For ZrTiPb2O6 (Pmm2) we ask which biaxial strain in the (001) plane gives an in-plane stress of 2.143 GPa within 0.200 GPa. The answer comes from a series of r2SCAN calculations carried out in VASP. Our choice is restricted to -1, -0.5, +0.5 and +1 %, because these are the only settings at which a run can be done.

The starting run at -0.5 % comes out at -0.755 GPa.

At this point the value is too low. Recall that more stretching needs more tensile stress. Following this, we move to +1 %, which gives 2.012 GPa.

With this, we are within the tolerance of the target, and no further runs are needed.